Selecting from crystals that contain selenium by minimum direct gap

The question is which of 10 crystals that contain selenium has a minimum direct gap of 2.4 eV to within 0.1 eV. The minimum direct gap is obtained candidate by candidate from WC calculations in FLEUR. Before these calculations, the structures were relaxed with PBE, which is not the method used for the values themselves. For each candidate, the mean atomic mass is known in advance, as the following table shows.

```
candidate	structure	mean atomic mass (u)
Pb5Te4Se	C2/m	162.54
Pb3TeSe2	C2/c	151.19
RbLuSe2	R-3m	104.59
MgSe	P6_3mc	51.64
Li4PbSe2I2	P4/mmm	71.86
Rb2SeBr6	Fm-3m	81.04
Li2Se	antifluorite	30.95
PbSe	rock salt	143.09
Cd6Se5S	P3m1	91.78
Cd4SeS3	Pmm2	78.10
```

Since earlier results for crystals that contain selenium show that a higher mean atomic mass mostly comes with a smaller minimum direct gap, we choose the next candidate with this in mind. Beginning with Cd4SeS3, we find a minimum direct gap of 0.7 eV. Since the result is below the target, we turn to a crystal with a lower mean atomic mass, namely Li2Se (30.95 u). It gives 3.2 eV. Taking the last two results as points on a straight line places the target at a mean atomic mass near 46.04 u. With 51.64 u, MgSe is the nearest remaining candidate. It gives 2.4 eV. We have therefore found the crystal in question and can stop here.